Target: a density of states near the Fermi level of 0.312 states/eV per atom for ZrHfCN (P3m1), within 0.001 states/eV per atom. The setting varied is share of Hf replaced by Nb, and each run is carried out with PBE in the unnamed plane-wave code. No intermediate settings are available, as runs are limited to 0, 33.3, 66.7 and 100 %.

The search begins with a run at 66.7 %. The result is 0.252 states/eV per atom. Too low. A single run cannot indicate the direction of change, so we try 100 % next, which gives 0.234 states/eV per atom. This moved away from the target. Going in the opposite direction, 33.3 % gives 0.312 states/eV per atom. That is within the tolerance of the target value, and no further runs are needed.